We want to find the share of S replaced by Se at which LaS (rock salt) has a maximum zone-centre vibration frequency of 216.95 cm⁻¹, to within 4.00 cm⁻¹, using PBEsol in VASP. Runs are only possible at the following settings: 0, 25, 50, 75 and 100 %.

Starting from 25 %, the result is 251.17 cm⁻¹.

This is too high, and a single run does not tell us which way to go, so a second run is made at 75 %. It gives 217.54 cm⁻¹. This meets the tolerance, and the search is finished.